**Finding the wanted volume per atom among crystals that contain tungsten**

You want to know which of 10 crystals that contain tungsten comes to a volume per atom of 10.14 Å³, give or take 0.20 Å³. I work through them one at a time with LDA in VASP. Here is the known mean atomic mass of every candidate.

```
candidate,mean atomic mass (u)
WMo3N2 (Imm2),83.28
SrCa3Zn2W2O12 (P1),44.91
Ta3WC4 (Cmmm),96.84
NbW3O8 (C222),64.37
ReWMo2O12 (Imm2),47.12
Nb2WMo3 (P3m1),109.58
Zr2HfTaNb4W4 (Pmm2),137.41
W2Si3Ge (I4_1md),87.43
Li4WO4 (I4/mmm),30.62
CrWO6 (P6/mmm),41.48
```

Among crystals that contain tungsten, a higher mean atomic mass mostly goes with a larger volume per atom, according to earlier results. That guides which candidate I try.

For Nb2WMo3, the first candidate, the volume per atom comes out at 15.84 Å³.

That is too high, so I take a crystal with a lower mean atomic mass next: CrWO6, whose mean atomic mass is 41.48 u. It gives 13.65 Å³.

Since the result lies above the target, I pick Li4WO4, whose mean atomic mass is lower at 30.62 u. It gives 10.17 Å³.

This lies within the tolerance, so the search ends with this crystal after three runs.